# Among crystals of space group Cm: a crystal with a target bulk modulus

Among 10 crystals of space group Cm, the one with a bulk modulus of 58 GPa, within 5 GPa, is sought. The bulk modulus is calculated for one candidate at a time, with PET-OMAD-S+D3(BJ) in UPET. Earlier work provides volume per atom for each candidate, as listed in the following table.

| candidate | volume per atom (Å³) |
|---|---|
| Al2GaIn3Sb6 | 30.5 |
| Al6SbAsP4 | 21.5 |
| Al4Ga2AsP5 | 20.2 |
| YSc3InN5 | 11.8 |
| Al5InP6 | 20.7 |
| ZnCd3Se4 | 25.8 |
| ScAlIn2N4 | 13.5 |
| W3MoSe2S6 | 17.0 |
| Al4GaInN6 | 11.2 |
| Al3GaB2N6 | 8.8 |

The choice is guided by earlier results for crystals of space group Cm. In these, a larger volume per atom mostly went with a lower bulk modulus. First, Al4GaInN6 is calculated. The result is 188 GPa. This is too high. So a crystal with a larger volume per atom is taken next: ZnCd3Se4, with 25.8 Å³. It gives 58 GPa. This crystal is accordingly the one looked for, and no further crystals are examined.